Finding the pressure that gives LaYGa2O6 (P4/mmm) a chosen lattice parameter a

Which pressure gives LaYGa2O6 (P4/mmm) a lattice parameter a of 3.838 Å, within 0.002 Å? We answer this with r2SCAN calculations in the unnamed code. We restrict the search to 0, 2, 4 and 6 GPa, since these are the only settings at which a run is possible.

The first run, at 2 GPa, gives 3.825 Å.

The value so far is too low. Since pressure usually shortens the lattice parameters, we move to 0 GPa, which gives 3.837 Å.

After two runs, 0 GPa gives 3.837 Å, which meets the target.